Finding the pressure at which CSO (R3m) reaches a given exciton binding energy

In this exercise we look for the pressure at which CSO (R3m) has an exciton binding energy of 3.356 eV, within 0.080 eV. The calculations are done with G0W0+BSE in VASP. We start from structures that had already been relaxed with HSE06+D3. The setting cannot be varied freely here, because results can be obtained at 0, 1.5, 3 and 4.5 GPa and at no other values.

We begin at 0 GPa and obtain 4.196 eV.

The first run sat at the very edge of the available settings, and its value came out too high. That leaves only one direction in which to move, so the next run uses 1.5 GPa. The result is 3.405 eV. The result lies within the tolerance, and the search for 3.356 eV is complete after two runs.